## A target formation energy among crystals of space group C222

Among 16 crystals of space group C222, I looked for one with a formation energy of −2.568 eV/atom, give or take 0.100 eV/atom. Each candidate was calculated separately with MACE-MPA-0 in MACE.

These are the mean nearest-neighbour distance values from earlier calculations, one per candidate:

| candidate | mean nearest-neighbour distance (Å) |
|---|---|
| AuPdBi4Sb4 | 2.9075 |
| Hf2CoNi3Si4 | 2.3794 |
| Cd2HgTe3 | 2.8792 |
| Zr3HfSe8 | 2.6658 |
| AgAuBi8 | 3.0206 |
| Cr2WSi6 | 2.4617 |
| ZrHf2TiO8 | 2.0238 |
| NiAuSn8 | 2.7521 |
| Hf2CoPd3Si4 | 2.4428 |
| AlGaInSb2As | 2.7742 |
| Ti2MoSi4Ge2 | 2.5605 |
| ZrHfCo2Ni2Si4 | 2.3825 |
| Hf2CoPt3Si4 | 2.4397 |
| HfTiGe2O8 | 1.9377 |
| NiSn8Sb | 2.7738 |
| NbW2Si6 | 2.5602 |

The earlier results for crystals of space group C222 point to a trend: a larger mean nearest-neighbour distance mostly goes along with a higher formation energy. That's what guides the choice here. AlGaInSb2As comes first, at 0.038 eV/atom. Since the result is above the target, I picked a crystal with a smaller mean nearest-neighbour distance, HfTiGe2O8 with 1.9377 Å, and got −2.561 eV/atom. This one meets the target of −2.568 eV/atom, so the search ends here after two runs.